# Tuning the lattice parameter a of WSe2 (P6_3/mmc) through the pressure

The task was to set the pressure so that WSe2 (P6_3/mmc) had a lattice parameter a of 3.2430 Å, within 0.0030 Å. Calculations with rev-vdW-DF2 in Quantum ESPRESSO answered it. We could run the calculations at 0, 2, 4 and 6 GPa and at no other settings.

At 0 GPa, the first run gave 3.3018 Å. So far the result was too high. It is known that pressure usually shortens the lattice parameters. That pointed to 2 GPa as the next setting. The run gave 3.2805 Å. Fitting a straight line to the last two points gave about 5.5 GPa. At 6 GPa, the nearest available setting, the value was 3.2431 Å. That met the tolerance. The search was over after three runs.